We searched for the biaxial strain in the (0001) plane that brought the in-plane stress of Al2CdSnO6 (P-3m1) to 1.067 GPa, within 0.080 GPa, using MACE-MPA-0+D3(BJ) calculations performed with MACE 0.3.16. The grid of settings comprised -2, -1, +1 and +2 % only.

Starting at -1 %, we obtained -1.920 GPa. The result was too low. It is known that more stretching needs more tensile stress. The search therefore moved to +1 %, and this run gave 1.077 GPa. This was within the tolerance, and the search ended.